Which biaxial strain in the (10-10) plane brings the in-plane stress of ScInS2 (P6_3/mmc) to -0.650 GPa, within 0.100 GPa? Calculations with r2SCAN in the unnamed plane-wave code can answer this. Please keep in mind that only -1, -0.5, +0.5 and +1 % can be computed. Intermediate settings are not accessible.

At +1 %, the calculation gives 1.089 GPa.

At this point the result is too high. It is known that more stretching needs more tensile stress, so the search moves to +0.5 %. This gives 0.554 GPa.

A straight line through the last two runs reaches the target at about -0.63 %. The nearest available setting is -0.5 %, which gave -0.581 GPa.

This agrees with -0.650 GPa within the tolerance, so no further runs are needed.